This section looks for the strain along [0001] under uniaxial stress that gives AlSn (WC type) a volume per atom of 24.715 Å³, allowing a tolerance of 0.030 Å³. The calculations were carried out with r2SCAN in the unnamed plane-wave code. In practice, runs were possible at the following settings and no others: -4.5, -3, -1.5 and 0 %.

Starting at −4.5 % gives a value of 24.023 Å³. It is known that stretching a crystal usually gives it more volume. As the result up to this point was too low, this pointed towards −1.5 %, which gave 24.531 Å³. A straight line through the last two runs reaches the target at about −0.4 %. The nearest available setting is 0 %, which gives 24.716 Å³. This is within the tolerance, so the search ended here.

The runs are set out below in the order they were done.

| strain (%) | volume per atom (Å³) |
|---|---|
| −4.5 | 24.023 |
| −1.5 | 24.531 |
| 0 | 24.716 |